Minimum direct gap of Li2BrCl (P3m1) as a function of thickness of a film with (11-20) faces

For Li2BrCl (P3m1), the thickness of a film with (11-20) faces is adjusted until the calculated minimum direct gap lies within 0.020 eV of 5.322 eV. All runs use PBE in CP2K 2026.2. Crystal structures were relaxed beforehand with PBEsol. Only the settings 4, 8, 12 and 16 Å can be computed.

A first calculation at 16 Å returns 5.213 eV. With 8 Å, the next run gives 5.327 eV. This setting was chosen because the first run, made at the outermost available setting, gave a value below the target, which leaves settings on one side only. With this result the target of 5.322 eV is reached within the tolerance, and the search stops.